I looked for a crystal among 11 crystals of space group Cm whose formation energy is −3.13 eV/atom, allowing 0.10 eV/atom either way, using PBEsol in VASP 6.6.1 on one candidate at a time.

For reference, here is the volume per atom of every candidate from earlier calculations.

| candidate | volume per atom (Å³) |
|---|---|
| Ga5InAs2N4 | 15.22 |
| Au4Pb2SbP3 | 22.77 |
| ZnCdHg2Te4 | 32.77 |
| Zn3Al3As2PS3 | 20.67 |
| LaScTi2O6 | 11.95 |
| ZnGaAuSe3 | 23.60 |
| SbAsTe2Se | 27.76 |
| Ba3ZrAl2O8 | 13.25 |
| Al4In2Sb3As3 | 27.55 |
| Al3Ga2InSb6 | 29.91 |
| TaNbSe5 | 28.26 |

Earlier results for crystals of space group Cm show that those with a larger volume per atom mostly have a higher formation energy. I use this to guide the choice.

For Au4Pb2SbP3, the first candidate, I get −0.03 eV/atom. To bring the value down I go to a smaller volume per atom: LaScTi2O6 at 11.95 Å³ gives −3.15 eV/atom. This is the crystal I was looking for.